# Choosing the biaxial strain in the (0001) plane to tune the maximum zone-centre phonon frequency without LO shift of MgZnSe2 (P3m1)

We searched for the biaxial strain in the (0001) plane that brings the maximum zone-centre phonon frequency without LO shift of MgZnSe2 (P3m1) to 297.12 cm⁻¹ within 0.60 cm⁻¹, using PBEsol in VASP. We can run at -1.6, -0.8, 0, +0.8 and +1.6 % and at no other setting.

At +1.6 %, the starting value is 285.92 cm⁻¹. With the first run at an extreme setting and its value too low, the search can only continue to one side. +0.8 % gives 289.04 cm⁻¹. From a straight line through the last two runs, the estimate is -1.27 %. The run at -1.6 %, nearest to it, gives 297.47 cm⁻¹. That is within tolerance, so no further run is needed. The search took three runs.